Goal: find a crystal among 13 crystals of space group R3m that contain phosphorus with a density of 3.94 g/cm³ ± 0.07 g/cm³. Each candidate gets its own PBEsol run in VASP.

Here is the known mean atomic mass for every candidate:

| candidate | mean atomic mass (u) |
|---|---|
| Ga4InAs3P2 | 68.0 |
| Al3In2As2P3 | 55.3 |
| Ga4As2PN | 59.2 |
| AlB4P4N | 20.8 |
| Al4Sb2AsP | 57.2 |
| InAgPI | 95.1 |
| In5Sb2As2P | 99.8 |
| AlGa3As3P | 61.5 |
| Cd2PCl | 72.8 |
| Ga5Sb2As2P | 77.3 |
| GaIn4Sb2P3 | 86.5 |
| Ga2In3As4P | 81.5 |
| Ga4As3P | 66.8 |

Guide for the choice: in earlier results for crystals of space group R3m that contain phosphorus, those with a higher mean atomic mass mostly also have a higher density.

I started with AlGa3As3P, which gives a density of 4.63 g/cm³.

That's too high, so next is a crystal with a lower mean atomic mass: Al3In2As2P3, at 55.3 u. It gives 3.94 g/cm³.

This crystal fits the target of 3.94 g/cm³. The search ends here.